Finding the share of La replaced by Sc that gives LaLuS3 (Pnma) a wanted formation energy

Question: at what share of La replaced by Sc is the formation energy of LaLuS3 (Pnma) equal to −2.0910 eV/atom, within 0.0100 eV/atom? Method: PBEsol calculations with GPAW 26.7.0. Keep in mind that runs can be done at 0, 25, 50, 75 and 100 % and nowhere in between.

Start with 100 %: the result is −1.9190 eV/atom. The first result, taken at an end of the range, was too high. That leaves settings on one side only, so we go on with 50 %, which yields −2.0366 eV/atom. A linear estimate from the last two runs points to about 27 %, so we run at 25 %, the closest setting, and get −2.0961 eV/atom. That is close enough to the target of −2.0910 eV/atom, and we are done after three runs.

The table below lists all runs described above, in the order in which they were made.

```json
[
  {"share replaced (%)": 100, "formation energy (eV/atom)": -1.9190},
  {"share replaced (%)": 50, "formation energy (eV/atom)": -2.0366},
  {"share replaced (%)": 25, "formation energy (eV/atom)": -2.0961}
]
```